A target onset of strong absorption among crystals of four elements

Among 15 crystals of four elements, I looked for one with an onset of strong absorption of 2.998 eV, within 0.100 eV. I calculated the onset of strong absorption with PBEsol in VASP, one candidate at a time.

Earlier calculations give the band gap for all candidates. I list them below.

```
candidate,band gap (eV)
MgSn2SeS2 (I4/mmm),0.314
LaScAl2O6 (P-3m1),3.537
BaSrSb2O6 (Cm),0.799
CdCu2SiTe4 (I-4),0.348
ZrWMoO8 (Cm),2.779
TaNbIn2O8 (P2),3.353
AlGa4In3N8 (Pm),0.756
Sc2In2As3F3 (C2),0.167
Sr2SiGeO6 (Pmma),1.041
CaMg2PN (P4/mmm),0.248
MgBeGe2P4 (I-4),1.063
TaInSn2O6 (Fm-3m),1.863
La2ScAlO6 (R-3),4.390
InGaZnO4 (R3m),1.159
Zn3Be2TeS4 (R3m),1.382
```

The choice of candidates follows earlier results for crystals of four elements: there, those whose band gap is larger mostly have an onset of strong absorption that is higher as well.

I started with CaMg2PN, whose onset of strong absorption came out as 1.534 eV. The value lies below the target, so I went on to TaInSn2O6, whose band gap is larger (1.863 eV). It gave 2.971 eV. Since this result is within the tolerance, I stopped here. This is the crystal the search was for.